**Searching crystals of space group Cm for a given maximum zone-centre phonon frequency without LO shift**

This section looks for one among 16 crystals of space group Cm with a maximum zone-centre phonon frequency without LO shift of 429 cm⁻¹, within 20 cm⁻¹. Candidates are calculated one at a time with PET-OMat-S in UPET 0.3.1. Earlier calculations give the mean nearest-neighbour distance for every candidate. They are listed below.

```
candidate    mean nearest-neighbour distance (Å)
Hf6CoNi3Si6                                2.451
Cu6SeS5                                    2.233
In4BSb5                                    2.646
Tl5BiSb4                                   2.945
In4AsP3                                    2.593
KScAl2Au2                                  2.699
Ge2PbTe2Se                                 2.775
GeSb2Te2S2                                 2.594
Co3NiRuSi10                                2.308
Ta5WC2N4                                   2.085
Nb3Co6PtW3                                 2.503
Pd8Si5Ge3                                  2.476
YScAl4N6                                   1.947
ZnCd3Te2Se2                                2.648
Co5Pt3Si8                                  2.310
Al2B3P2N3                                  1.717
```

Earlier results for crystals of space group Cm show that those with a larger mean nearest-neighbour distance mostly have a lower maximum zone-centre phonon frequency without LO shift. This guides the choice. The first candidate is Tl5BiSb4. Its maximum zone-centre phonon frequency without LO shift comes out as 128 cm⁻¹. The result is too low. The next candidate is Nb3Co6PtW3, with a smaller mean nearest-neighbour distance of 2.503 Å. It gives 354 cm⁻¹. A straight line through the last two results puts the target at a mean nearest-neighbour distance of about 2.356 Å. Of the candidates left, Co5Pt3Si8 comes nearest, at 2.310 Å. It gives 427 cm⁻¹. This is the crystal that was looked for. The search ends here.